Calculations with SevenNet-l3i5 in SevenNet 0.13.0 are used to search 10 crystals that contain magnesium for one whose maximum zone-centre phonon frequency without LO shift comes to 193.8 cm⁻¹, allowing a deviation of 10.0 cm⁻¹, with one candidate calculated at a time. Previous calculations supply the bulk modulus of all candidates considered here, which are listed in the following table.

| candidate | structure | bulk modulus (GPa) |
|---|---|---|
| MgScGe | P6_3/mmc | 71.41 |
| MgTaInC | P-6m2 | 97.48 |
| Mg3Cd2Te3Se2 | Cm | 35.17 |
| MgSc3O | Pm-3m | 100.99 |
| Mg3In2O5F2 | I4/mmm | 121.96 |
| Mg2MnZnO4 | P4mm | 133.72 |
| MgHgF4 | Cmmm | 74.00 |
| MgSnN2 | P3m1 | 105.88 |
| MgPbTeSe | R3m | 42.46 |
| Mg2ZnGeO4 | P4mm | 40.49 |

Earlier results for crystals that contain magnesium show that those with a higher bulk modulus mostly have a higher maximum zone-centre phonon frequency without LO shift, and this trend guides the choice of candidates. For the first candidate, MgSc3O, the result is 302.9 cm⁻¹. Because the value exceeds the target, MgScGe is tried next, since its bulk modulus of 71.41 GPa is lower. It returns 273.5 cm⁻¹. Since this is too high, a crystal with a lower bulk modulus is taken next: MgPbTeSe, with a bulk modulus of 42.46 GPa, which gives 190.3 cm⁻¹. The search concludes with MgPbTeSe, which reaches 190.3 cm⁻¹ and so meets the target of 193.8 cm⁻¹ after three runs.